The biaxial strain in the (010) plane at which the volume per atom of AlGa3P4 (Cm) equals 20.93 Å³, to within 0.06 Å³, is found by calculations in VASP with r2SCAN. Runs can be carried out at -2, -1, 0, +1 and +2 % and at no other setting.

First run: 0 %, result 20.30 Å³. The current result is too low. It is known that stretching a crystal usually gives it more volume. The search therefore moves to +1 %, which yields 20.60 Å³. The linear estimate from the last two runs is about +2.1 %. The next run is at the nearest setting, +2 %, and gives 20.92 Å³. The tolerance is met, so no further run is needed.